**Finding the strain along [001] under uniaxial stress that gives Ta2WMo3C6 (Cm) a chosen volume per atom**

This search looks for the strain along [001] under uniaxial stress that gives Ta2WMo3C6 (Cm) a volume per atom of 10.920 Å³, to within 0.010 Å³. Each run is a PBE calculation in VASP. Calculations are available only at 0, +1.5, +3 and +4.5 %.

The first run is made at 0 %. The result is 10.762 Å³. The last result was too low. In general, stretching a crystal usually gives it more volume. This led to +3 % as the next setting, with a result of 10.925 Å³. This is close enough to the target. The search took two runs in all. Between the runs, an interpolation puts exactly 10.920 Å³ at about +2.91 %.